We want the strain along [0001] under uniaxial stress at which MgZn2CdS4 (P3m1) has a density of 3.69 g/cm³, within 0.01 g/cm³. To find it, runs are made with MACE-MPA-0 in MACE. Calculations can be run only at the following settings: -3, -1.5, 0, +1.5 and +3 %.

At 0 %, the starting point, the result is 3.66 g/cm³. So far the result is too low. Given that stretching a crystal usually lowers its density, the setting on the side indicated is -3 %, and it yields 3.71 g/cm³.

A straight line through the last two runs reaches the target at about -1.8 %. The nearest available setting is -1.5 %, which gives 3.69 g/cm³. This is within the tolerance of the target, and the search is complete.